We have 12 films with (11-20) faces and want one whose surface energy is 3.2 J/m², plus or minus 0.1 J/m². One candidate at a time, we calculate it with PBEsol in the unnamed code. So before starting, here is the mean nearest-neighbour distance of each candidate, as found in earlier calculations.

| candidate | crystal structure | film | mean nearest-neighbour distance (Å) |
|---|---|---|---|
| FeCo2Ni4(11-20) | R-3m | 6.1 Å | 2.36 |
| Si3GeSnC3(11-20) | R3m | 5.0 Å | 1.93 |
| MgMoN2(11-20) | P6_3/mmc | 4.3 Å | 1.92 |
| TaMoCN(11-20) | P-6m2 | 9.0 Å | 2.05 |
| SrLa(11-20) | WC type | 9.6 Å | 3.59 |
| ZnBeS2(11-20) | R3m | 3.6 Å | 2.07 |
| ZnCdSe2(11-20) | P3m1 | 10.3 Å | 2.46 |
| Cs2TiBr3Cl3(11-20) | R3m | 11.1 Å | 2.66 |
| In5Sb2AsP2(11-20) | R3m | 4.4 Å | 2.58 |
| SiGe6C(11-20) | P3m1 | 7.6 Å | 2.23 |
| ZrTi2NbN4(11-20) | R3m | 4.6 Å | 2.08 |
| InBiSbAs(11-20) | R3m | 4.1 Å | 2.75 |

So for films with (11-20) faces, the earlier results suggest a rule: when the mean nearest-neighbour distance is larger, the surface energy is mostly lower. We use that to pick candidates. For the first run we take ZnCdSe2(11-20) and get 0.3 J/m². Too low. We go to a smaller mean nearest-neighbour distance and take MgMoN2(11-20), whose mean nearest-neighbour distance is 1.92 Å. That gives 3.2 J/m². This is close enough to the target of 3.2 J/m², so the search can stop with this crystal.